The aim is to find, among 11 crystals of two elements, a crystal with a band gap of 4.99 eV, allowing 0.20 eV. Calculations with HSEsol in the unnamed code are done for one candidate after another. The crystal structures entering these calculations had been relaxed with PBEsol in a prior step. We start from the mean atomic mass of the candidates, which is known and listed here.

```
candidate           mean atomic mass (u)
Si3N4 (P6_3/m)                     20.04
Sc2O3 (Ia-3)                       27.58
Si3P4 (P31c)                       29.74
IrO2 (rutile)                      74.74
In5Sn (R32)                       115.47
Cu2F3 (R-3c)                       36.82
VSe (Cmcm)                         64.96
CuCl (zinc blende)                 49.50
ZrO2 (fluorite)                    41.07
CaF2 (Pnma)                        26.02
Si5Sn7 (C2)                        80.95
```

The choice of candidates is guided by earlier results for crystals of two elements, in which a higher mean atomic mass usually came with a smaller band gap. Starting with Si5Sn7, we obtain a band gap of 0.66 eV. As the value is too low, the next candidate should have a lower mean atomic mass. For ZrO2, with 41.07 u, the calculation gives 4.96 eV. The search thus ends with this crystal, which matches the target of 4.99 eV within the tolerance. In total it took two runs.